At what shear strain between [110] and [001] does the maximum zone-centre phonon frequency without LO shift of TaCo2Ir (P4/mmm) reach 234.31 cm⁻¹, within 0.80 cm⁻¹? We answer this with PBE calculations in VASP 6.6.1. Runs are limited to 0, +1.12, +2.25 and +3.38 %, and no intermediate settings are available.

We begin at 0 %, which gives 230.44 cm⁻¹.

At the extreme setting used first, the value was too low. Settings on one side are therefore the only ones left, and +1.12 % was tried next. It gave 233.76 cm⁻¹.

This agrees with the target of 234.31 cm⁻¹ within the tolerance, and the search ends after two runs.